Candidates are taken from 11 crystals of space group P4/mmm that contain oxygen and calculated one by one with VASP at the PBE level, until one has a minimum direct gap within 0.1 eV of 1.3 eV.

Values of the formation energy, known from earlier calculations, are:

```
candidate   formation energy (eV/atom)
LiTi2BiO6                      -2.3557
Mg2ZrSnO6                      -2.0074
KLaHf2O6                       -3.3078
YBi2IO4                        -1.9655
TaNbAg2O6                      -1.9215
CsLuTi2O6                      -2.8092
CsLaHf2O6                      -3.2283
Ba2Sn3PbO9                     -1.9147
RbLaHf2O6                      -3.2827
NaLaHf2O6                      -3.2712
LaLuSc2O6                      -3.1375
```

In earlier results for crystals of space group P4/mmm that contain oxygen, formation energy and minimum direct gap mostly move in opposite directions: a higher formation energy means a smaller minimum direct gap. This informs which candidate is tried.

For LaLuSc2O6, the first candidate, the calculation gives 2.7 eV.

Above target. A candidate with a higher formation energy is taken: LiTi2BiO6, formation energy = -2.3557 eV/atom, giving 2.3 eV.

Too high. Next candidate with a higher formation energy: Ba2Sn3PbO9 (-1.9147 eV/atom), result 1.3 eV.

Search complete: this crystal meets 1.3 eV.